There are 13 crystals with the rock-salt structure that contain tellurium to choose from. We want one whose bulk modulus is 32 GPa, to within 1 GPa. The bulk modulus is calculated for each candidate in turn, with VASP at the PBEsol level.

Earlier calculations cover the formation energy of each candidate. The values are collected in this table.

\begin{tabular}{lr}
\hline
candidate & formation energy (eV/atom) \\
\hline
BeTe & 0.10 \\
GeTe & -0.09 \\
PdTe & -0.29 \\
CaTe & -1.65 \\
BaTe & -1.79 \\
MgTe & -0.82 \\
ZnTe & -0.16 \\
EuTe & -1.70 \\
InTe & -0.29 \\
LaTe & -1.60 \\
ScTe & -1.15 \\
SnTe & -0.29 \\
HgTe & -0.06 \\
\hline
\end{tabular}

Among crystals with the rock-salt structure that contain tellurium, a higher formation energy mostly goes with a higher bulk modulus. This comes from earlier results. It helps us pick the next candidate.

For ScTe, the first candidate, we get 71 GPa. Too high. We move to a lower formation energy and try BaTe (-1.79 eV/atom). The result is 32 GPa. This is the crystal the search was after. It took two runs to find it.